## Screening of films with (11-20) faces for a wanted surface energy

Among 11 films with (11-20) faces, one with a surface energy of 1.013 J/m², within 0.060 J/m², is sought. The surface energy is calculated for one candidate after another with SevenNet-0+D3(BJ) in SevenNet 0.13.0. Values of the mean nearest-neighbour distance, obtained in earlier calculations, are given for each candidate in the following table.

```
candidate         crystal structure   film  mean nearest-neighbour distance (Å)
MgSiN2(11-20)                  P3m1  6.2 Å                                1.766
GaIn4P5(11-20)                  R3m  4.2 Å                                2.466
AlGaO3(11-20)                   R3c  9.8 Å                                1.862
ScCuS2(11-20)                  P3m1  9.4 Å                                2.299
GaInAsP(11-20)                 P3m1  4.1 Å                                2.416
ScAl3N4(11-20)                 P3m1  6.4 Å                                1.858
ScAlInN3(11-20)                P3m1  4.7 Å                                2.038
BaCaS2(11-20)                  R-3m  4.2 Å                                2.730
AlGaIn2O6(11-20)                R-3  7.9 Å                                1.938
AlGa2Sb3(11-20)                P3m1  8.6 Å                                2.636
ZnCdTeSe(11-20)                 R3m  4.4 Å                                2.505
```

The choice is guided by earlier results for films with (11-20) faces, in which those with a larger mean nearest-neighbour distance mostly have a lower surface energy.

ZnCdTeSe(11-20) is calculated first and yields 0.362 J/m². Too low a value is obtained, so the search moves to a smaller mean nearest-neighbour distance. For ScCuS2(11-20), with 2.299 Å, the result is 1.028 J/m². This crystal matches the target of 1.013 J/m², and the search is stopped.